For 10 crystals that contain mercury I look for a formation energy of -1.5660 eV/atom, allowing 0.0100 eV/atom. The formation energy is calculated in VASP with LDA, one candidate after another.

Earlier calculations give the following values of mean nearest-neighbour distance for the candidates.

\begin{tabular}{lrr}
\hline
candidate & structure & mean nearest-neighbour distance (Å) \\
\hline
Hg3Sn2TeSe4 & I4mm & 2.830 \\
HgZnTe2 & P-4m2 & 2.659 \\
Cd3HgTe2Se2 & Pmm2 & 2.683 \\
Li3Hg2SbO6 & C2/m & 2.076 \\
ZrHgIr4 & F-43m & 2.734 \\
Cd2HgSeS2 & Cm & 2.521 \\
CdHgTeSe & Pmm2 & 2.673 \\
ZnCdHgTe3 & Imm2 & 2.701 \\
HfHg2Se4 & I-4 & 2.547 \\
Cd3HgTe2Se2 & P3m1 & 2.673 \\
\hline
\end{tabular}

The choice is guided by a trend seen earlier for crystals that contain mercury. Where the mean nearest-neighbour distance is larger, the formation energy is mostly higher as well.

I start with Hg3Sn2TeSe4 and obtain -0.2356 eV/atom. The value exceeds the target. Next comes Li3Hg2SbO6, with a smaller mean nearest-neighbour distance of 2.076 Å, and it gives -1.5613 eV/atom. The search is complete after two runs, since this is the crystal sought.